### Finding the biaxial strain in the plane normal to [001] at which K2S (antifluorite) reaches a target pressure

In this protocol the biaxial strain in the plane normal to [001] is varied until the pressure of K2S (antifluorite), calculated with PBEsol in the unnamed code, matches −0.66 GPa within 0.05 GPa. Only the settings -3, -2.5, +2 and +2.5 % are admissible in the runs, which means that the search proceeds over these values alone.

The search opens with a run at +2 %, which gives −0.51 GPa. As the current result is too high and stretching a crystal lowers the pressure in it, the search continues on the side this indicates, with +2.5 %. That run gives −0.64 GPa. This lies within the tolerance around the target of −0.66 GPa, so the search ends here after two runs.